This section follows a search among 12 crystals that contain oxygen for a maximum zone-centre phonon frequency without LO shift of 658.52 cm⁻¹, within 20.00 cm⁻¹, in which the candidates are calculated one at a time with PBEsol in CP2K 2026.2. Previous calculations have already established the mean nearest-neighbour distance of the candidates, and these values are listed here.

| candidate | mean nearest-neighbour distance (Å) |
|---|---|
| TaPb2BiO6 (Fm-3m) | 2.2107 |
| Ca3InO (Pm-3m) | 2.6262 |
| TaFePb2O6 (Fm-3m) | 2.1506 |
| ScGa2InO6 (P-3m1) | 1.9894 |
| KNbO3 (P4mm) | 2.1027 |
| BaPbO3 (Imma) | 2.3119 |
| BiVO4 (Cmmm) | 1.9480 |
| LaTaO4 (P-4m2) | 2.1581 |
| ZrGeO3 (Amm2) | 1.9689 |
| HfTi2O6 (C222) | 1.8194 |
| NbAsO5 (P4/nmm) | 1.7344 |
| LiInTeO (Pmm2) | 2.2920 |

Earlier results for crystals that contain oxygen show that those with a larger mean nearest-neighbour distance mostly have a lower maximum zone-centre phonon frequency without LO shift. This guides the choice among the candidates. A first calculation, for Ca3InO, gives 297.45 cm⁻¹. To raise the result, a crystal with a smaller mean nearest-neighbour distance is chosen, namely LaTaO4 at 2.1581 Å, and it yields 651.81 cm⁻¹. With this value inside the tolerance, the crystal in question has been found.